**Adjusting pressure to reach a target lattice parameter b in Si2Ge (Imma)**

The aim is to find the pressure that brings the lattice parameter b of Si2Ge (Imma) to 11.551 Å, within a tolerance of 0.010 Å. The calculations are carried out with Tersoff in LAMMPS. It should be recorded that runs were possible at 0, 1.5, 3, 4.5 and 6 GPa and at no other settings.

The series began at 0 GPa, with a result of 11.666 Å.

Given that pressure usually shortens the lattice parameters, a value that is too high indicates on which side the next setting should lie. Accordingly, 1.5 GPa was chosen and gave 11.602 Å.

According to a linear estimate based on the last two runs, the target lies at about 2.7 GPa. The nearest possible setting is 3 GPa, and it gave 11.544 Å.

The target is thus met within the tolerance, and the search concludes.